# The transverse speed of sound of crystals of space group Imm2 that contain oxygen and the search for a wanted value

This section follows a search among 12 crystals of space group Imm2 that contain oxygen for a transverse speed of sound of 2.60 km/s, within 0.06 km/s, in which the candidates are calculated one at a time with MACE-MPA-0 in MACE.

The table below gives the mean nearest-neighbour distance of every candidate, taken from earlier calculations.

```
candidate,mean nearest-neighbour distance (Å)
BaTiSnPbO6,2.07
MgZn4O5,2.00
LuYAl2O6,1.96
LiLaRu2O6,2.06
HfNb3O8,2.03
MgZn6O7,2.00
HfTi2WO8,1.97
CaZn6O7,2.02
AgAu3Bi4O8,2.11
Na2In2SeO3,2.26
Zn4CuO5,1.99
MgZn4S3O2,2.11
```

Earlier results for crystals of space group Imm2 that contain oxygen show that those with a larger mean nearest-neighbour distance mostly have a lower transverse speed of sound. This guides the choice among the candidates. We begin with HfTi2WO8, for which the calculation gives 3.36 km/s. To bring the result down, a crystal with a larger mean nearest-neighbour distance is chosen, namely BaTiSnPbO6 at 2.07 Å, and it yields 2.27 km/s. Taking the last two results as lying on a straight line, one expects the target near a mean nearest-neighbour distance of 2.04 Å. We therefore calculate HfNb3O8, whose mean nearest-neighbour distance of 2.03 Å is the closest left, and obtain 3.44 km/s. A straight line through the last two results puts the target at a mean nearest-neighbour distance of about 2.06 Å. Of the candidates left, LiLaRu2O6 comes nearest, with 2.06 Å, and it gives 2.63 km/s. This is the crystal that was sought, and the search ends here.